**Finding the biaxial strain in the (110) plane that gives LaEuP2O8 (I-4m2) a target in-plane stress**

The study seeks the biaxial strain in the (110) plane at which LaEuP2O8 (I-4m2) has an in-plane stress of 2.678 GPa, within 0.300 GPa. We run PET-OMat-S in UPET 0.3.1 to find it. Runs are available at -2, -1, +1 and +2 % and at no other setting.

The search begins at +1 %, which gives 1.420 GPa.

It is known that more stretching needs more tensile stress. As the present result is too low, the search continues with +2 % and finds 2.738 GPa.

The result lies within the tolerance, which ends the search after two runs.

Interpolating between the runs, we expect exactly 2.678 GPa at about +1.95 %.